A wanted maximum zone-centre phonon frequency without LO shift among crystals that contain iron

The aim is to find, among 11 crystals that contain iron, one with a maximum zone-centre phonon frequency without LO shift of 370.56 cm⁻¹, to within 7.00 cm⁻¹. Candidates are calculated one after another with MACE-MPA-0, using MACE. From previous calculations, the mean nearest-neighbour distances of the candidates are:

| candidate | structure | mean nearest-neighbour distance (Å) |
|---|---|---|
| CrFeNiCu | P4mm | 2.47 |
| LaFePtSn2 | I-4m2 | 2.80 |
| Fe4Si3Ge | R3 | 2.29 |
| Fe2BSb | P2_1 | 2.17 |
| FeNi4Cu2Pt | P4mm | 2.52 |
| FeNi2Rh | Heusler | 2.53 |
| Mn2FeNi9 | Cmmm | 2.49 |
| Fe9NiPd2 | P4/mmm | 2.52 |
| FeCu3Sb2 | P4mm | 2.61 |
| Fe2Co6NiSi3 | I4/mmm | 2.40 |
| Fe3Co3PtW | P-4m2 | 2.56 |

In previous results for crystals that contain iron, the maximum zone-centre phonon frequency without LO shift is mostly lower when the mean nearest-neighbour distance is larger. That trend guides which candidate to try.

The search begins with CrFeNiCu, whose maximum zone-centre phonon frequency without LO shift is 253.34 cm⁻¹. That is below the target, so the next candidate has a smaller mean nearest-neighbour distance: Fe4Si3Ge, at 2.29 Å. It gives 367.53 cm⁻¹. The result is within the tolerance. This is the crystal we were searching for.